The basal-plane product of resistivity and mean free path of TiN (rock salt) should come to 5.87 ×10⁻¹⁶ Ω m², within 0.01 ×10⁻¹⁶ Ω m². The question is which strain along [111] under uniaxial stress achieves this, and PBEsol calculations in the unnamed plane-wave code settle it. Runs were possible at a fixed set of values, namely -2, -1, +1 and +2 %.

The search begins at +1 %, which gives 5.90 ×10⁻¹⁶ Ω m². The result lies above the target. A second run, at -1 %, is needed to find the direction. It yields 5.93 ×10⁻¹⁶ Ω m². A straight line through the last two runs reaches the target at about +3.0 %. The nearest available setting is +2 %, which gives 5.87 ×10⁻¹⁶ Ω m². That counts as a match for 5.87 ×10⁻¹⁶ Ω m². The search stops after three runs.